## Picking a crystal by its minimum direct gap: a look at crystals of space group Pm that contain oxygen

We are looking for a crystal with a minimum direct gap of 1.22 eV, within 0.10 eV, among 14 crystals of space group Pm that contain oxygen. The minimum direct gap of each candidate is calculated with PBE in VASP, one by one. From previous calculations, the candidates have these values of formation energy:

\begin{tabular}{lr}
\hline
candidate & formation energy (eV/atom) \\
\hline
Ca2ZnCdO4 & -2.01 \\
La2YAlO6 & -3.30 \\
Al3GaO6 & -2.60 \\
LuYAl2O6 & -3.26 \\
TaNbAs2O10 & -1.75 \\
Li6MoSiO8 & -2.33 \\
YGaH2O4 & -2.03 \\
CdSnO2 & -1.09 \\
Zn2CdSnO4 & -1.18 \\
Li2H2SO & -1.07 \\
TaNbP2O10 & -2.18 \\
LaLu2BiO6 & -2.84 \\
CaZnCd2O4 & -1.56 \\
ZnCdSn2O4 & -1.16 \\
\hline
\end{tabular}

For crystals of space group Pm that contain oxygen, earlier results show that formation energy and minimum direct gap tend to move in opposite directions: a higher formation energy mostly means a smaller minimum direct gap. We use this to pick the next candidate.

The search begins with La2YAlO6, giving 3.45 eV.

The value lies above the target. A crystal with a higher formation energy should help, so TaNbAs2O10 (−1.75 eV/atom) is next, giving 1.56 eV.

A linear estimate from the last two results points to a formation energy near −1.47 eV/atom. Of those still untested, CaZnCd2O4 is closest at −1.56 eV/atom, and it comes out at 0.71 eV.

The trail ends here without a match. The pattern in the data points to a formation energy somewhere between −1.75 eV/atom and −1.56 eV/atom, but no candidate that is still untested lies in that range. Of the crystals we did try, TaNbAs2O10 came nearest, with 1.56 eV.